The electron affinity of films with (11-20) faces and the search for a target value

Goal: an electron affinity of 3.15 eV ± 0.04 eV among 9 films with (11-20) faces. Candidates are calculated one by one (r2SCAN, GPAW 26.7.0). The geometries come from an earlier relaxation with PBEsol.

Each candidate's band gap, taken from earlier calculations, is listed below.

| candidate | crystal structure | film | band gap (eV) |
|---|---|---|---|
| CdHgTeSe(11-20) | P3m1 | 4.5 Å | 2.10 |
| CdPbTe2(11-20) | R-3m | 4.4 Å | 1.31 |
| LiScS2(11-20) | P-6m2 | 8.7 Å | 1.96 |
| SiGe(11-20) | wurtzite | 7.8 Å, H-capped | 1.96 |
| Al2Ga4Sb3As3(11-20) | – | 8 Å, Sb at the surface | 0.74 |
| AlGa2As3(11-20) | – | 8 Å, As at the surface | 1.36 |
| Na3YCl6(11-20) | R-3 | 7.0 Å | 5.35 |
| Ga3SbAs2(11-20) | P3m1 | 8.2 Å | 1.09 |
| Si2Ge5C(11-20) | P3m1 | 7.5 Å | 0.56 |

Guide: for films with (11-20) faces, earlier results show a smaller electron affinity mostly where the band gap is larger.

For AlGa2As3(11-20), tried first, the electron affinity comes out at 4.05 eV. To come down, the search turns to a larger band gap: CdHgTeSe(11-20) (band gap 2.10 eV) yields 3.60 eV. The result is too high. Na3YCl6(11-20), with the larger band gap of 5.35 eV, follows and gives 2.10 eV. The search closes without a find. Between 2.10 eV and 5.35 eV, where the results and the guiding rule put the band gap of the wanted crystal, there is no untried candidate. Of all results, the one for CdHgTeSe(11-20) came closest, at 3.60 eV.